At which biaxial strain in the (0001) plane does the mean nearest-neighbour distance of YScB2O6 (R-3) reach 1.5676 Å, within 0.0007 Å? Calculations with PBE in GPAW answer this. We can compute the crystal only at 0, +1, +2 and +3 %.

Starting at 0 %, we get 1.5534 Å. The current value is too low. It is known that stretching a crystal usually moves its atoms apart, so the search shifts to +1 % and finds 1.5581 Å. A linear estimate places the target around +3.0 %. We take the nearest setting, +3 %, and obtain 1.5678 Å. This one is within the tolerance, and the search finishes.

The following table collects each calculation from the text, in the sequence in which it ran.

| strain (%) | mean nearest-neighbour distance (Å) |
|---|---|
| 0 | 1.5534 |
| 1 | 1.5581 |
| 3 | 1.5678 |